I am looking for a crystal among 12 crystals that contain palladium whose net spin moment per atom is 1.221 μB, within 0.030 μB. Each candidate is calculated in turn with r2SCAN in GPAW 26.7.0.

Below, the candidates are listed with their volume per atom, taken from earlier calculations.

```
candidate,structure,volume per atom (Å³)
MnGaPd2,Heusler,14.69
Co5Pd,P-3m1,11.73
FePd3,Cu3Au type,14.50
Co2Pd,CdI2 type,12.42
CoPd,CsCl type,13.76
FePd,CsCl type,14.14
MnPd2Sn,Heusler,16.40
Hf2CoPd,Heusler,17.18
MnPd2Sb,Heusler,16.81
FeCo2Pd,C2/m,12.60
FeCoPdPt,Pmmm,13.67
Mn2Pd5Pt,P4/mmm,15.01
```

For crystals that contain palladium, those whose volume per atom is larger have mostly had a net spin moment per atom that is smaller, according to earlier results. That guides which candidate comes next.

Starting with Co2Pd, the net spin moment per atom is 1.360 μB. The result is above the target. I turn to a crystal with a larger volume per atom, FeCo2Pd (12.60 Å³), which gives 1.820 μB. FeCo2Pd does not follow the rule of thumb: its result moved away from the target. So volume per atom is not the whole story. The search goes on. Since the value is too high, a larger volume per atom is needed. Mn2Pd5Pt has 15.01 Å³ and gives 1.220 μB. With this, the crystal that meets the target of 1.221 μB is found, and the search ends.